Which of 9 films with (11-20) faces reaches an electron affinity of 0.72 eV, within 0.09 eV? We answer this with PBEsol in CP2K, calculating one candidate at a time. A prior relaxation with LDA provides the crystal structures for these calculations.

Earlier calculations supply these values of the band gap for the candidates:

```
candidate,crystal structure,film,band gap (eV)
Pb3TeSeS(11-20),P3m1,8.6 Å,0.948
Sr2CaF6(11-20),P-3m1,7.9 Å,5.914
YScAlN3(11-20),P3m1,6.3 Å,1.303
Al3GaAsP3(11-20),R3m,3.9 Å,2.013
InBP2(11-20),R3m,3.6 Å,1.161
AlGa4P5(11-20),R3m,7.6 Å,1.108
LiNbO3(11-20),R3c,10.1 Å,3.117
InGaZnO4(11-20),R3m,4.9 Å,1.122
Al2Ga2As3P(11-20),R3m,9.8 Å,0.673
```

In earlier results, films with (11-20) faces whose band gap is larger mostly show an electron affinity that is smaller. The choice of candidates relies on this.

First, we calculate Al2Ga2As3P(11-20) and obtain 4.42 eV. Since the value is too high, we move to a larger band gap and calculate Sr2CaF6(11-20) (5.914 eV), which yields 0.66 eV. That matches the target of 0.72 eV within the tolerance, and the search ends after two runs.